For MnAl (CsCl type), the maximum lasting d-shell moment is to reach 2.39 μB, within 0.01 μB. The biaxial strain in the (110) plane needed for this is found with PBEsol+DMFT calculations in w2dynamics. The crystal structures had been relaxed with r2SCAN before these calculations. The calculations assume a paramagnet at 600 K. Runs are available only at -0.5, 0, +0.5 and +1 %.

Starting at 0 %, the value is 2.46 μB. This lies above the target. To find the direction, a second run is made at -0.5 %. The result is 2.40 μB. That is within the tolerance, so no further run is needed.